**Candidates from crystals that contain oxygen with a required band gap**

The question here is which of 10 crystals that contain oxygen has a band gap of 3.02 eV, within 0.10 eV. The band gap is calculated one candidate at a time with HSE06 in VASP 6.6.1. Structural relaxation had been done separately, with LDA, prior to the calculations reported here. The mean atomic mass of each candidate is already known and is listed in the following table.

| candidate | structure | mean atomic mass (u) |
|---|---|---|
| ScGa2PO7 | Cm | 29.76 |
| AgTcO4 | I4_1/a | 44.81 |
| SnPbO3 | Amm2 | 74.78 |
| ZrHf2TiO8 | P-42m | 52.01 |
| GeO2 | P4_12_12 | 34.88 |
| Li8GeO6 | P6_3cm | 14.94 |
| BiSbO4 | Cmcm | 65.79 |
| SnO2 | P4_2/nmc | 50.24 |
| BaCaHfTiO6 | I-4 | 49.98 |
| Ba2SrTi3O9 | P4mm | 43.32 |

For crystals that contain oxygen, previous results indicate that the band gap is mostly smaller where the mean atomic mass is higher. This trend is used to choose candidates.

1. For ScGa2PO7, the first crystal calculated, the result is 6.09 eV.
2. To bring the value down, we go to a higher mean atomic mass. The candidate BiSbO4, at 65.79 u, gives 3.31 eV.
3. Following a straight line through the last two results, the target should lie near a mean atomic mass of 69.55 u. The closest remaining candidate, SnPbO3 at 74.78 u, gives 3.02 eV.

It matches the target of 3.02 eV within the tolerance, and the search stops after three runs.